## Selecting one of the crystals that contain strontium by its electronic permittivity

Which of 8 crystals that contain strontium has an electronic permittivity of 4.198, within 0.070? The electronic permittivity is calculated one candidate at a time with r2SCAN in the unnamed code.

The table below lists the band gap of each candidate from earlier calculations.

| candidate | structure | band gap (eV) |
|---|---|---|
| SrTiO3 | R-3 | 4.127 |
| SrF2 | fluorite | 7.601 |
| BaSrZrTiO6 | F-43m | 2.859 |
| Sr2HfGeO6 | Fm-3m | 5.376 |
| SrC2 | C2/m | 2.779 |
| SrCl2 | rutile | 5.956 |
| BaSr3O4 | Pm-3m | 2.932 |
| Sr2NbInO6 | Fm-3m | 4.166 |

For crystals that contain strontium, a larger band gap mostly goes with a lower electronic permittivity. The choice of candidate follows this.

We start with BaSrZrTiO6, which gives 4.968.

To bring the value down, a crystal with a larger band gap is chosen. This is Sr2NbInO6 (4.166 eV), which gives 4.242.

This crystal is the one that was looked for.